Share of Pd replaced by Cu as a control on the density of Pd (fcc)

Using PBE in VASP, we searched for the share of Pd replaced by Cu giving a density of 9.095 g/cm³ for Pd (fcc), to within 0.200 g/cm³. The search was limited to the settings for which runs were possible, namely 0, 25, 50, 75 and 100 %.

The first run, at 100 %, gave 8.802 g/cm³. Because the first run, at an extreme setting, already gave a value that was too low, the search could only move in one direction. 50 % came next and gave 10.296 g/cm³. The target lay between the results at 50 % and 100 %, so the next run was at 75 %, between them. It gave 9.571 g/cm³. The search ended without a match. 75 % and 100 % were adjacent settings whose results bracketed 9.095 g/cm³, yet both fell outside the tolerance. 100 % came closest with 8.802 g/cm³. Linear interpolation put the target at roughly 90 %.